This search looked for the pressure at which Pb5Te4S (I4/mmm) had a minimum direct gap of 0.42 eV, within 0.01 eV. All runs used PBE in CP2K 2026.2. Only the settings 0, 1, 2, 3 and 4 GPa were accessible to the calculations.

The first run, at 0 GPa, gave 0.47 eV.
The opening run sat at one end of the range of settings, and its result was too high. That left settings on one side only, and the run at 1 GPa that followed gave 0.42 eV.
That result was close enough to 0.42 eV, so the search stopped after two runs.